At which strain along [11-20] under uniaxial stress does the volume per atom of Y3AlO6 (R3) reach 12.45 Å³, within 0.01 Å³? I answer this with PBEsol calculations in Quantum ESPRESSO. You can choose among -3.6, -2.4, -1.2 and 0 %, since these are the settings at which runs can be done.

At -3.6 %, the first result is 12.38 Å³.

The current result is too low. I use the fact that stretching a crystal usually gives it more volume to choose the side, and run -1.2 %. The result is 12.45 Å³.

That is within the tolerance, which ends the search.